The question is which of 8 crystals that contain hafnium has a band gap of 2.8 eV, within 0.1 eV. I calculated the band gap for one candidate at a time, with HLE16 in VASP. I took structures that had already been relaxed with r2SCAN. This table lists the known mean atomic mass of every candidate.

| candidate | mean atomic mass (u) |
|---|---|
| HfSnO4 (Pnc2) | 60.2 |
| Hf3SnO8 (P2) | 65.2 |
| HfO2 (Pbcn) | 70.2 |
| Hf2AlPt2Sb (I-42d) | 149.3 |
| HfO2 (Pca2_1) | 70.2 |
| HfSn3O8 (P2) | 55.2 |
| HfS2 (Fd-3m) | 80.9 |
| Ba2HfS4 (I4/mmm) | 83.1 |

Earlier results tell us something about crystals that contain hafnium. When the mean atomic mass is higher, the band gap is mostly smaller. I relied on that. The search began with Hf2AlPt2Sb. That gives 0.8 eV. Too low, so I picked HfS2, whose mean atomic mass is lower at 80.9 u. Its result is 1.1 eV. The value is too low. Next came HfSn3O8, with a lower mean atomic mass of 55.2 u. That gives 2.8 eV. This is the one. The search among the crystals stops here.